Finding the strain along [010] under uniaxial stress that gives TaNi3 (Pmmn) the density I want

The aim is to locate the strain along [010] under uniaxial stress for which the density of TaNi3 (Pmmn) comes to 12.12 g/cm³ within 0.01 g/cm³, using PBE in VASP 6.6.1. Runs are only possible at -3.6, -2.4, -1.2 and 0 %, so the answer has to come from one of those settings.

At 0 %, the first result is 11.98 g/cm³. Because stretching a crystal usually lowers its density, a result that is too low points toward −1.2 %. Running that setting gives 12.05 g/cm³.

A linear estimate from the last two results points to roughly −2.4 %. Running at −2.4 %, the nearest setting to that, gives 12.12 g/cm³. This is close enough to the target of 12.12 g/cm³, and the search ends after three runs.